At which biaxial strain in the (0001) plane does the density of HfAlC2 (R-3m) reach 8.091 g/cm³, within 0.020 g/cm³? I answer this question with calculations using MACE-MPA-0 in MACE. The available data are limited to the settings -1, 0, +1 and +2 %.

A first calculation at +1 % yields 8.209 g/cm³.

The search has so far produced a value that is too high. As stretching a crystal usually lowers its density, the setting to try next is +2 %. Its result is 8.090 g/cm³.

With this result inside the tolerance, no further runs are needed. The search took two runs.

An interpolation between the runs puts the setting for exactly 8.091 g/cm³ at roughly +1.99 %.